This search aims to find which of 9 crystals that contain hafnium reaches a formation energy of -1.3657 eV/atom, to within 0.0900 eV/atom. The calculations use PBE in CP2K 2026.2, one crystal after another.

Earlier calculations already provide the volume per atom of each candidate, listed in the table below.

```
candidate   structure  volume per atom (Å³)
HfTiO4         P4/mmm                 10.14
BaSrZrHfO6        I-4                 14.61
Zr2Hf4CS5          Cm                 16.88
ZrHfSe4         P-4m2                 24.18
HfTi2Nb2N5        R3m                 10.56
BaHf2PbO6        I4mm                 14.59
KLaHf2O6        Fm-3m                 13.87
HfTiS4         P2_1/m                 18.82
HfSiGeS6           P2                 32.40
```

The choice is guided by a trend seen in earlier results for crystals that contain hafnium: those with a larger volume per atom mostly have a higher formation energy as well. The calculation begins with HfTiO4 and returns -3.1188 eV/atom. Since the value is below the target, the search moves to a crystal with a larger volume per atom, namely HfTiS4 (18.82 Å³), which gives -1.4078 eV/atom. That falls inside the tolerance, so this is the crystal the search set out to find.